To find which of 12 crystals of space group P4/mmm has an elastic constant C13 of 79.9 GPa within 4.0 GPa, candidates are calculated one at a time with MACE-MPA-0 in MACE.

The candidates and their formation energy, as found in earlier calculations, are as follows.

```
candidate  formation energy (eV/atom)
Al2Os6C                         0.256
HfAlCo2                        −0.512
KYHf2O6                        −3.334
LuMgNO                         −2.303
CoNi6Pd                         0.017
Sr2GaSbO6                      −2.335
Mg2Co2N                         0.006
NbCr3N4                        −0.531
ZrNiSi2                        −0.481
TaAl                           −0.216
CsKNb2O6                       −2.458
CsHf2InO6                      −2.584
```

The choice is guided by a trend seen in earlier results for crystals of space group P4/mmm: those with a higher formation energy mostly show a higher elastic constant C13.

Starting with TaAl, the elastic constant C13 comes out at 138.9 GPa. To bring the value down, a crystal with a lower formation energy is chosen: LuMgNO, at −2.303 eV/atom. It gives 111.2 GPa. The result is above the target. The next candidate, CsHf2InO6, has a lower formation energy of −2.584 eV/atom and gives 75.4 GPa. A straight line through the last two results puts the target at a formation energy of about −2.549 eV/atom. Among the crystals left, CsKNb2O6 comes nearest, at −2.458 eV/atom, and gives 80.3 GPa. Since the value is within the tolerance, this crystal is the answer, and no further crystals need to be checked.